The question is at which biaxial strain in the (0001) plane the band gap of ZrSn3Se8 (P-3m1) reaches 0.54 eV, within 0.01 eV. I answered it with r2SCAN calculations in the unnamed code. All geometries come from an earlier relaxation with rVV10. Only -1.5, -0.75, 0, +0.75 and +1.5 % are available as settings for the runs.

A first calculation at 0 % returns 0.57 eV. The result lies above the target, so a second point is needed to find the direction. At −1.5 % the value is 0.62 eV.

A linear estimate from the last two points puts the target near +0.90 %. The closest setting that can be run is +0.75 %, and it gives 0.54 eV. That is within the tolerance, so the search stops here.

Here are all the runs described above, in the order they were made:

```json
[
  {"strain (%)": 0, "band gap (eV)": 0.57},
  {"strain (%)": -1.5, "band gap (eV)": 0.62},
  {"strain (%)": 0.75, "band gap (eV)": 0.54}
]
```